Selecting from films that contain oxygen by work function

Among 10 films that contain oxygen, one with a work function of 4.10 eV, within 0.07 eV, is sought. The work function is obtained with LDA in VASP, one candidate per run. For each candidate, the mean nearest-neighbour distance from earlier calculations is given below.

| candidate | crystal structure | film | mean nearest-neighbour distance (Å) |
|---|---|---|---|
| VIrO4(100) | Cmmm | 9.4 Å | 1.877 |
| LaRhO3(100) | Pnma | 8.6 Å | 2.059 |
| IrWO4(010) | Cmmm | 6.6 Å | 1.956 |
| Sr2CuO4(001) | I4/mmm | 12.1 Å | 2.062 |
| HfTi2N2O(110) | I4mm | 4.3 Å | 2.076 |
| Li3AlCoNiO6(010) | – | 8 Å, Ni at the surface | 1.884 |
| NbWO4(100) | Cmmm | 10.4 Å | 1.949 |
| Ca2CuCl2O2(100) | I4/mmm | 9.5 Å | 2.250 |
| MoSnO4(100) | Cmmm | 13.2 Å | 1.988 |
| MgZnO2(010) | Cmmm | 15.4 Å | 1.905 |

The candidates are films that contain oxygen. For such films that contain oxygen, earlier results link a larger mean nearest-neighbour distance with a smaller work function in most cases. The choice relies on this link.

1. The search starts with MgZnO2(010), which gives 5.25 eV.
2. Above target. Next is LaRhO3(100), chosen for its larger mean nearest-neighbour distance (2.059 Å), with the result 4.43 eV.
3. The value exceeds the target, so the search moves to a larger mean nearest-neighbour distance. HfTi2N2O(110), at 2.076 Å, gives 3.08 eV.
4. The value falls short of the target, so the search moves to a smaller mean nearest-neighbour distance. Sr2CuO4(001), at 2.062 Å, gives 4.11 eV.

The value falls inside the tolerance. This is the crystal the search was for.